# Which of the crystals that contain tellurium has the wanted transverse speed of sound

Which of 9 crystals that contain tellurium has a transverse speed of sound of 1.48 km/s, within 0.02 km/s? To find out, we calculate the transverse speed of sound with Stillinger-Weber in LAMMPS 22 Jul 2025 for one candidate after another. The following table lists the known mean atomic mass of each candidate.

```
candidate,structure,mean atomic mass (u)
Zn3CdTe4,P-43m,102
Zn6TeS5,P31m,57
Zn3Cd3Te4SeS,P1,96
Zn5Cd2Te7,R3m,103
Cd3Te2Se,I-4m2,112
Cd2TeS,R3m,96
ZnCdTe2,I-42d,108
ZnCd2Hg3Te6,P1,138
ZnHg2Te3,Cc,142
```

Among crystals that contain tellurium, a higher mean atomic mass has mostly gone with a lower transverse speed of sound in earlier results. We use this to pick the next candidate. Starting with Zn6TeS5, we obtain 2.55 km/s. The value is too high, which points to a higher mean atomic mass. The next choice, ZnCd2Hg3Te6 at 138 u, yields 1.57 km/s. Since the result exceeds the target, the next choice is ZnHg2Te3, whose mean atomic mass of 142 u is higher. It yields 1.47 km/s. So this is the crystal that was looked for, and no further candidates need to be checked.